Adjustment of pressure to reach the required mean nearest-neighbour distance of ZrHfO4 (Pc)

Target: a mean nearest-neighbour distance of 2.0693 Å for ZrHfO4 (Pc), tolerance 0.0020 Å. Variable: pressure. Calculations: PBEsol in VASP 6.6.1. Only the settings 0, 2.5, 5, 7.5 and 10 GPa can be run.

A first calculation at 0 GPa returns 2.0742 Å.
Status: too high. Because pressure usually brings the atoms closer together, the search moves to 5 GPa, which yields 2.0596 Å.
A straight line through the last two runs reaches the target at about 1.7 GPa. The nearest available setting is 2.5 GPa, which gives 2.0685 Å.
This is within tolerance of the target, and the search ends.